We search 14 crystals that contain zirconium for a minimum direct gap of 0.4 eV, within 0.1 eV, calculating one candidate after another with PBE as implemented in CP2K.

From earlier calculations, we have the following values of mean nearest-neighbour distance for the candidates.

\begin{tabular}{lrr}
\hline
candidate & structure & mean nearest-neighbour distance (Å) \\
\hline
BaZrHfSnO6 & R3m & 2.1714 \\
ZrHfSi2O8 & I-4 & 1.7455 \\
ZrHfO4 & P-42\_1m & 2.0911 \\
ZrTiGe2O6 & R3m & 1.9600 \\
BaCaZrHfO6 & Pmmm & 2.2436 \\
ZrHfS4 & P-4m2 & 2.5450 \\
Zr2HfPb3O9 & Cmmm & 2.2204 \\
ZrGeO4 & P4/nbm & 1.8863 \\
ZrTiS4 & P-4m2 & 2.4945 \\
La4Zr3O12 & R-3 & 2.1577 \\
Zr3SiO8 & P2/m & 1.9684 \\
ZrTiO4 & Cmmm & 2.0058 \\
Zr3HfO8 & C222 & 2.0754 \\
ZrSiO4 & C2 & 1.7132 \\
\hline
\end{tabular}

For crystals that contain zirconium, a larger mean nearest-neighbour distance has mostly gone along with a smaller minimum direct gap in earlier results. That trend guides which candidate to try.

First up is ZrTiGe2O6, which gives 2.7 eV. Too high, so a larger mean nearest-neighbour distance is called for. The next choice is ZrTiS4, at 2.4945 Å, and it yields 0.3 eV. This is the crystal we were looking for, so the search stops here.